Task: find the pressure at which the change in volume per atom of Na2LiAg2F5 (Imm2) reaches −9.31 % within 0.50 %, using PBE calculations in VASP. The search is restricted to the settings 3, 6, 9 and 12 GPa.

First, at 3 GPa, the result is −5.18 %. Since the first run, at an end setting, already gave a value that is too high, only one side is left. Next: 6 GPa, giving −9.17 %. This is within the tolerance of the target, so the search ends.